## Matching a wanted electron affinity within sheets that contain selenium: a computational search

We search 14 sheets that contain selenium for one with an electron affinity of 4.40 eV (to within 0.07 eV), calculating candidates one by one with MS2 in GPAW. Structural relaxation was done separately, with PBE+D3(BJ). We start from the band gap of the candidates, as found in earlier calculations.

```
candidate	form	band gap (eV)
InSe	2 layers	1.4
GaInSeS	4 layers	1.2
ZrSe2	4 layers	0.5
HfSeS	4 layers	0.6
GeSnSe4	single layer	0.4
PtSe2	2 layers	0.4
GaSe	single layer	2.5
MoSe2	4 layers	1.0
Al2SeS	2 layers	2.1
Ga2TeSe	2 layers	1.4
Ga3Te2Se	single layer	1.7
ScBi2SbTe4Se2	2 layers	0.8
Bi2Te2Se	single layer	1.0
HfSe2	2 layers	0.6
```

Among sheets that contain selenium, a larger band gap has mostly gone with a smaller electron affinity in earlier results. We use this to pick candidates.

1. We start with HfSeS, which gives 5.34 eV.
2. The result is above the target. Next is Ga3Te2Se, with a larger band gap of 1.7 eV, giving 3.61 eV.
3. Drawing a straight line through the latest two results gives a band gap of about 1.2 eV. We calculate GaInSeS (1.2 eV) and obtain 4.62 eV.
4. To bring the value down, the search moves to a larger band gap and takes InSe (1.4 eV), which gives 4.45 eV.

The search ends here, since this crystal is the one that matches 4.40 eV.